We have 13 crystals that contain vanadium and want the one whose density is 7.433 g/cm³, give or take 0.300 g/cm³. Each candidate is calculated separately with PBEsol in VASP 6.6.1. The mean atomic mass of each candidate, known in advance, is listed here.

| candidate | structure | mean atomic mass (u) |
|---|---|---|
| VRh3 | P6_3/mmc | 89.92 |
| V2Al | I4/mmm | 42.96 |
| VPtTe4 | P2/m | 126.07 |
| VCrBi2 | P-3m1 | 130.22 |
| Ba2HfVO6 | P4/mmm | 60.01 |
| Zr2HfVN2 | Amm2 | 73.32 |
| VMoSi4 | F222 | 43.21 |
| ScTaVAlO8 | I-4 | 35.99 |
| TaV | P-3m1 | 115.95 |
| VWSi4 | Cmmm | 57.85 |
| ZrVAl6 | P4/mmm | 38.01 |
| VAlO4 | P-42_1m | 23.65 |
| Sr2YVO6 | Fm-3m | 41.11 |

Earlier results for crystals that contain vanadium show that those with a higher mean atomic mass mostly have a higher density. That is a useful guide when choosing the next candidate.

I started with ZrVAl6, which gives 3.988 g/cm³. Too low. A higher mean atomic mass should help, so VRh3 is next, with a mean atomic mass of 89.92 u, and it gives 11.297 g/cm³. Fitting a straight line to the last two results gives a mean atomic mass of about 62.48 u. The remaining candidate closest to that is Ba2HfVO6 (60.01 u), and it comes out at 7.607 g/cm³. So this crystal is the one, found after three runs.